## Searching films with (11-20) faces that contain oxygen for a given maximum atomic spin moment

Target: a maximum atomic spin moment of 6.836 μB, give or take 0.200 μB. Candidates: 8 films with (11-20) faces that contain oxygen. Method: PBE in VASP, one crystal per run.

The table lists the mean nearest-neighbour distance of every candidate, taken from earlier calculations.

| candidate | crystal structure | film | mean nearest-neighbour distance (Å) |
|---|---|---|---|
| PrCuO2(11-20) | R-3m | 3.7 Å | 1.9053 |
| MgNiO2(11-20) | R-3m | 7.5 Å | 2.0316 |
| KGdSeO(11-20) | R3m | 5.8 Å | 2.4746 |
| EuCuO2(11-20) | R-3m | 3.7 Å | 1.8951 |
| EuMnO2(11-20) | R-3m | 3.4 Å | 2.0531 |
| KNdO2(11-20) | R-3m | 7.2 Å | 2.3481 |
| MnZnTeO(11-20) | P3m1 | 3.9 Å | 2.0966 |
| NiAs2O6(11-20) | P-31m | 9.7 Å | 1.8324 |

Among films with (11-20) faces that contain oxygen, a larger mean nearest-neighbour distance has mostly gone with a larger maximum atomic spin moment in earlier results, so the search uses that.

Starting with KNdO2(11-20), we get a maximum atomic spin moment of 2.824 μB.

Since that is too low, we pick a crystal with a larger mean nearest-neighbour distance, namely KGdSeO(11-20) at 2.4746 Å. It gives 6.773 μB.

This is the crystal that was sought, with a value matching 6.836 μB.